The search looks among 10 crystals that contain fluorine for one with a density of states near the Fermi level of 0.142 states/eV per atom ± 0.030 states/eV per atom. Candidates are calculated one by one with LDA in Quantum ESPRESSO.

Earlier calculations already provide the volume per atom for each candidate. These values are:

```
candidate                  volume per atom (Å³)
TiClF (P6_3/mmc)                           18.2
TaSF2 (P4/mmm)                             18.6
RbAgF3 (cubic perovskite)                  15.5
CsKMoF6 (F-43m)                            16.8
Cu2NF (P-4m2)                              11.0
ZrClF (P6_3/mmc)                           21.5
CsKCrF6 (F-43m)                            16.0
WO2F (P4/mmm)                              14.1
Ag2F (CdI2 type)                           13.6
CsKWF6 (F-43m)                             16.8
```

For crystals that contain fluorine, earlier results indicate that the density of states near the Fermi level is mostly higher where the volume per atom is larger. The choice of candidates follows this trend.

For WO2F, the first candidate, the density of states near the Fermi level comes out at 0.302 states/eV per atom. The result exceeds the target. Moving to a smaller volume per atom, we take Ag2F (13.6 Å³), which gives 0.121 states/eV per atom. This is the crystal the search was looking for.